Finding the pressure that gives CaO (rock salt) a chosen band gap

The goal is the pressure at which CaO (rock salt) has a band gap of 3.598 eV, to within 0.005 eV. Each run uses PBE+D3 in SIESTA. The choice of setting is limited to 0, 5, 10, 15 and 20 GPa.

The first run, at 15 GPa, gives 3.551 eV. This is too low. With a single run the direction is unknown, so we test 20 GPa and get 3.524 eV. Assuming a straight line through the last two runs, the target falls at about 6.3 GPa. The nearest setting, 5 GPa, gives 3.599 eV. The target is met at 5 GPa, with 3.599 eV. That took three runs in total.